At which strain along [010] under uniaxial stress does the volume per atom of WMoO4 (Cmmm) come to 11.132 Å³, within 0.010 Å³? This was determined from PBE calculations in the unnamed plane-wave code. Only the settings -1.5, -0.75, 0, +0.75 and +1.5 % are accessible in the present set of runs.

At 0 %, the initial calculation yields 11.190 Å³. At this stage the result was too high. It is known that stretching a crystal usually gives it more volume, so −1.5 % was chosen next, giving 11.081 Å³. At −0.75 %, the setting closest to the linear estimate of −0.80 %, the result is 11.134 Å³. This lies within the tolerance, and the search for 11.132 Å³ ended after three runs.